Our question is at what biaxial strain in the (001) plane the mean nearest-neighbour distance of AlInAs2 (P-4m2) reaches 2.559 Å, allowing a tolerance of 0.001 Å. To answer it, we run calculations with MACE-MPA-0 in MACE 0.3.16. Only 0, +1, +2 and +3 % are available as settings for the runs, and any answer must be chosen from among them.

The first run is made at 0 % and gives a value of 2.539 Å. Because the current value is too low, we need to push it the other way. Here a basic physical fact helps: stretching a crystal usually moves its atoms apart. Following it, we choose +1 % and obtain 2.545 Å. If we draw a straight line through the two most recent results, it meets the target near +3.3 %. We therefore run at +3 %, the closest available setting, and get 2.559 Å. The result lies within the tolerance, which means the search is finished. Reaching 2.559 Å took three runs.